The question addressed here is what thickness of a film with (11-20) faces gives Zn4SeS3 (P3m1) a minimum direct gap of 3.74 eV, to within 0.03 eV. Each step is a calculation with HSE06, carried out in VASP 6.6.1. Geometry relaxation was done separately with r2SCAN, and the resulting structures were used as they stood. The available settings are limited to 3.8, 5.7, 7.7 and 9.6 Å.

The first run, at 3.8 Å, gives 4.17 eV. The first run used a setting at one end of the available range, and its value was too high. Only settings on one side therefore remain, and the next is 7.7 Å, which gives 3.66 eV. Since the results at 3.8 Å and 7.7 Å bracket the target, the next run is at 5.7 Å, which gives 3.75 eV. This meets the target within the tolerance, and the search finished after three runs.